This section follows a search for the shear strain between [110] and [001] at which the minimum direct gap of KNbO3 (P4mm) equals 2.65 eV within 0.07 eV, using PBEsol in Quantum ESPRESSO. The calculations can only be run at the following settings: 0, +1.8, +3.6 and +5.4 %.

The first run, at 0 %, gives 2.43 eV.

Since the first run, made at the end of the range, gave a value that was too low, every setting that could raise it lies on the same side. We take +1.8 % next and find 2.77 eV. The search therefore ends without a setting that reaches the target within the tolerance. The results for 0 % and +1.8 %, which sit next to each other in the range, bracket the target of 2.65 eV, but both lie outside the tolerance. The best we can report is +1.8 %, with 2.77 eV, and a linear interpolation places the target at roughly +1.2 %.